For Ti4Ni4Si3Ge (Pm), the transverse strain should reach 0.27 %, within 0.03 %. The strain along [100] under uniaxial stress needed is found with PBEsol in VASP 6.6.1. The choice is limited to -1, -0.5, +0.5 and +1 %, since runs are possible only there.

At −0.5 %, the first run gives 0.14 %. −1 % comes next and gives 0.28 %. It was chosen because the value so far is too low and a crystal that is stretched in one direction usually shrinks across it. This meets the target of 0.27 % within the tolerance after two runs. Interpolating between the runs gives about −0.964 % for exactly 0.27 %.